The target is a volume per atom of 10.16 Å³ for RuO2 (rutile), with a tolerance of 0.02 Å³, and the setting to be varied is the biaxial strain in the (001) plane. The calculations are done with PBEsol in Quantum ESPRESSO. Only the settings -1, 0, +1 and +2 % are available for the runs.

The first calculation, at +2 %, gives 10.54 Å³.

So far the value is too high. Since stretching a crystal usually gives it more volume, the next setting should lie on the side that corrects this, and 0 % was chosen. It gave 10.29 Å³.

A straight line through the last two results reaches the target at about −1.0 %. The nearest available setting is −1 %, which gives 10.16 Å³.

This result lies close enough to the target, so no further runs are needed.

Each of the runs mentioned above is listed in the table that follows, in the order of calculation.

| strain (%) | volume per atom (Å³) |
|---|---|
| 2 | 10.54 |
| 0 | 10.29 |
| −1 | 10.16 |